**Crystals that contain germanium screened for a given formation energy**

This search looked among 9 crystals that contain germanium for one with a formation energy of -0.360 eV/atom, within 0.030 eV/atom, calculating one candidate after another with LDA in GPAW.

The candidates, with their volume per atom from earlier calculations, were as follows.

| candidate | structure | volume per atom (Å³) |
|---|---|---|
| HfTiSiGe | Pm | 15.854 |
| ZnGeN2 | R3m | 11.154 |
| NbGe2B | P3m1 | 16.212 |
| TiSiGe | C2/c | 14.330 |
| Al2PdGe2 | P-3m1 | 17.352 |
| LaTaSiGeO8 | I-4m2 | 12.014 |
| PtGe | zinc blende | 20.802 |
| GeBi2Te4 | I-4m2 | 31.423 |
| Si3GeSe4S4 | P1 | 22.885 |

The choice was guided by earlier results for crystals that contain germanium, in which a larger volume per atom mostly went with a higher formation energy.

The search began with NbGe2B, which gave 0.232 eV/atom. Too high, so the search moved to a smaller volume per atom, choosing LaTaSiGeO8 at 12.014 Å³. It gave -2.872 eV/atom. By a straight line through the last two points, the target lay at a volume per atom of about 15.411 Å³. Among the remaining candidates HfTiSiGe was nearest (15.854 Å³) and gave -0.772 eV/atom. Across three runs, the best result was -0.772 eV/atom, obtained for HfTiSiGe. The results and the rule guiding the search indicated that the wanted crystal should have a volume per atom between 15.854 Å³ and 16.212 Å³. Since no untried candidate lay in that range, the search was ended there.